We ask at which biaxial strain in the (11-20) plane the density of TiNb2MoN4 (P3m1) reaches 7.80 g/cm³, within 0.01 g/cm³, and answer with PBEsol calculations in SIESTA. Runs are available at -1, -0.5, 0, +0.5 and +1 % and at no other setting.

Our first run uses 0 % and returns 7.85 g/cm³. With the value too high, the study turns to the side that the physics favours, because stretching a crystal usually lowers its density. It runs +1 % and obtains 7.74 g/cm³. A straight line through the last two runs reaches the target at about +0.45 %. The nearest available setting, +0.5 %, gives 7.79 g/cm³. The result lies within the tolerance, which ends the search after three runs.